### Searching films with (010) faces for a given electron affinity

Target: an electron affinity of 2.23 eV, within 0.20 eV. Candidates: 12 films with (010) faces. Method: LDA in SIESTA 5.4.2, one calculation at a time.

From earlier calculations, the band gap is known for every candidate. It is listed below.

| candidate | crystal structure | film | band gap (eV) |
|---|---|---|---|
| KClO3(010) | – | 11 Å, O at the surface | 4.721 |
| Zr3Si3N6Cl2F4(010) | – | 7 Å, Cl at the surface | 2.724 |
| Mg4CdO5(010) | Immm | 4.3 Å | 2.369 |
| TaVO5(010) | P2_1/m | 9.3 Å | 0.987 |
| Ga3AsP2(010) | Imm2 | 11.7 Å | 0.836 |
| Zr2SnO6(010) | – | 8 Å, Sn at the surface | 1.594 |
| LiGaO2(010) | Pna2_1 | 9.6 Å | 2.852 |
| HfO2(010) | P2_1/c | 10.4 Å | 2.186 |
| SrW2O6(010) | C2/m | 17.6 Å | 1.234 |
| Zr3Si3Br2N6F4(010) | – | 7 Å, Br at the surface | 2.737 |
| Zr2HfO6(010) | – | 8 Å, Hf at the surface | 2.322 |
| SnSiO4(010) | Cmmm | 9.7 Å | 1.180 |

Among films with (010) faces, earlier results link the two properties. When the band gap is larger, the electron affinity is mostly smaller. The choice follows this. For Zr2SnO6(010), the first candidate, the calculation gives 4.43 eV. Too high. Next comes a crystal with a larger band gap, Zr3Si3Br2N6F4(010) (2.737 eV). Result: 3.07 eV. The result is above the target. So the next pick is LiGaO2(010), with a larger band gap of 2.852 eV. It gives 3.94 eV. With LiGaO2(010) the result got worse, not better. So the band gap is not the whole story. The search continues. Since the result is too high, the next candidate has a larger band gap. This is KClO3(010), with 4.721 eV. Its result: 2.12 eV. KClO3(010) gives 2.12 eV. This meets the target of 2.23 eV. The search took four runs.